Among 12 crystals of two elements, the one with a Fermi velocity of 6.522 ×10⁵ m/s, within 0.200 ×10⁵ m/s, is sought. The Fermi velocity is calculated for one candidate at a time with TPSS in VASP. All calculations were performed on structures previously relaxed with PBE. The table below summarizes the mean atomic mass of each candidate, which does not need to be calculated.

| candidate | structure | mean atomic mass (u) |
|---|---|---|
| CoAg3 | R-3m | 95.64 |
| WN | rock salt | 98.92 |
| WMo | Cmmm | 139.90 |
| NbAs | WC type | 83.91 |
| VNi2 | Immm | 56.11 |
| CuO | P4_2/mmc | 39.77 |
| WN | I4/mmm | 98.92 |
| Zr3Hf | Pmmm | 113.04 |
| NiSb | NiAs type | 90.23 |
| LuAg2 | I4/mmm | 130.24 |
| AlCu | R-3m | 45.26 |
| PbBi | WC type | 208.09 |

Candidates were chosen with reference to earlier results for crystals of two elements, which show that a higher mean atomic mass mostly goes with a higher Fermi velocity. The calculation for WMo, chosen as the first candidate, gives 7.688 ×10⁵ m/s. A crystal with a lower mean atomic mass is required because the result lies above the target. Zr3Hf, with a mean atomic mass of 113.04 u, is calculated next and gives 3.690 ×10⁵ m/s. A straight line through the last two results places the target at a mean atomic mass of about 132.07 u. Of the remaining candidates, LuAg2 (130.24 u) comes closest and gives 6.620 ×10⁵ m/s. This is within the tolerance of the target, 6.522 ×10⁵ m/s, and this crystal is therefore identified as the one sought. The search ended after three runs.